This part searches for a value of the biaxial strain in its plane that brings the electron affinity of Ge4Te2SeS (single layer) to 3.76 eV. Results within 0.01 eV count as a match. The method is vdW-DF-cx, and the program is SIESTA. The structures used here come from an earlier relaxation with rev-vdW-DF2. The calculations can only be done at 0, +0.8, +1.6 and +3.2 %.

A first run is made at 0 %. It gives 3.66 eV. The first result, taken at the outermost setting, was under the target. The search can only move one way from there, so +1.6 % followed, giving 3.75 eV. This result is within the tolerance of the target. The search ends here.